### Tuning the lattice parameter b of AlGaAsP (R3m) by share of P replaced by Sb

For AlGaAsP (R3m), the share of P replaced by Sb is sought at which the lattice parameter b equals 4.09 Å within a tolerance of 0.01 Å. The calculations use PBEsol in VASP. At settings other than 0, 33.3, 66.7 and 100 %, no runs could be done.

The calculation at 100 % serves as a starting point and gives 4.17 Å.

The value from the first run is too high, and that run used the extreme setting. Accordingly, the search continues on the one remaining side with 66.7 %, which gives 4.09 Å. With this value the tolerance is met, and the search is complete.